Among 9 crystals of three elements, I search for a maximum zone-centre phonon frequency without LO shift of 462.76 cm⁻¹ within 10.00 cm⁻¹, using revPBE+D3(BJ) in SIESTA 5.4.2 for one candidate after another.

For all candidates, the mean atomic mass is known in advance:

| candidate | mean atomic mass (u) |
|---|---|
| GaInP2 (R3m) | 61.62 |
| NaInSe2 (R-3m) | 73.94 |
| MgZnO2 (P-6m2) | 30.42 |
| Mg3Se2S (I-4m2) | 43.82 |
| Ga3SbAs2 (Imm2) | 80.13 |
| Mg4As2S (P-6m2) | 39.87 |
| In3SbP2 (P3m1) | 88.03 |
| GaInSb2 (R3m) | 107.02 |
| Al3AsP2 (P3m1) | 36.30 |

I chose candidates with this in mind: among crystals of three elements, earlier results show that the maximum zone-centre phonon frequency without LO shift is mostly lower where the mean atomic mass is higher. My first calculation is for GaInSb2 and gives 215.44 cm⁻¹. Since the value is below the target, I choose Mg3Se2S, whose mean atomic mass is lower at 43.82 u. Its result is 366.37 cm⁻¹. To bring the value up, I pick MgZnO2, with a lower mean atomic mass (30.42 u), and get 522.30 cm⁻¹. A straight line through the last two results puts the target at a mean atomic mass of about 35.54 u. Of the remaining candidates, Al3AsP2 comes nearest (36.30 u), and it gives 461.59 cm⁻¹. It matches the target of 462.76 cm⁻¹, so the search ends with this crystal.